Which of 11 crystals that contain lead has an effective electron mass of 0.21 mₑ, within 0.02 mₑ? The effective electron mass is calculated for one candidate at a time with PBEsol in VASP.

For each candidate, the band gap has already been calculated. The values are as follows.

```
candidate            band gap (eV)
TaAlPb2O6 (Fm-3m)            2.617
ScPb2BiO6 (Fm-3m)            1.942
CaZr2PbO6 (Cmmm)             2.811
Sr2ZrPbO6 (I4/m)             2.348
BaZr2PbO6 (Pm)               3.317
PbBrCl (Cmmm)                2.477
SrHf2PbO6 (P4/nbm)           3.248
HgPb3S4 (P3m1)               0.614
CdPb3Te3Se (Amm2)            0.320
CsKPb2Br6 (Amm2)             1.875
MgPb4Te3Se2 (I-4m2)          0.431
```

In earlier results for crystals that contain lead, those with a larger band gap have mostly shown a larger effective electron mass. The search makes use of this.

The first calculation, for PbBrCl, yields 0.31 mₑ.

With the result above the target, ScPb2BiO6 follows, having a band gap of 1.942 eV, which is smaller. Its result is 0.41 mₑ.

Contrary to the rule of thumb, ScPb2BiO6 lies further from the target, which shows that the band gap is not all that counts. With the result above the target, MgPb4Te3Se2 follows, having a band gap of 0.431 eV, which is smaller. Its result is 0.55 mₑ.

Against expectation, the result for MgPb4Te3Se2 is further off, and the band gap alone cannot be relied upon. With the result above the target, CdPb3Te3Se follows, having a band gap of 0.320 eV, which is smaller. Its result is 0.21 mₑ.

This crystal meets the target within the tolerance and is the one sought, found after four runs.